# Search for a target mean nearest-neighbour distance among crystals of space group P2/m

Which of 8 crystals of space group P2/m has a mean nearest-neighbour distance of 2.5523 Å, within 0.0300 Å? The mean nearest-neighbour distance is calculated with HSE06 in the unnamed code, one candidate at a time. For all candidates, the mean atomic mass is known in advance:

```
candidate  mean atomic mass (u)
TaMoAs4                      96
VMoC                         53
W18O49                       61
AlGaCu2O4                    36
CaCuAuSn2                   108
NbMoAs4                      81
AlInCu2O4                    42
Ta2Pd5Ir5                   155
```

Since earlier results for crystals of space group P2/m mostly pair a higher mean atomic mass with a larger mean nearest-neighbour distance, the candidates are chosen accordingly.

1. We start with Ta2Pd5Ir5, which gives 2.7131 Å.
2. The value is too high, so we turn to CaCuAuSn2, whose mean atomic mass is lower at 108 u. Its result is 2.7607 Å.
3. Contrary to the rule of thumb, CaCuAuSn2 lies further from the target. The mean atomic mass alone does not decide the result, and the search goes on. Being above the target, this calls for a lower mean atomic mass. TaMoAs4, at 96 u, gives 2.5528 Å.

The crystal matches the target value 2.5523 Å within the tolerance, which ends the search.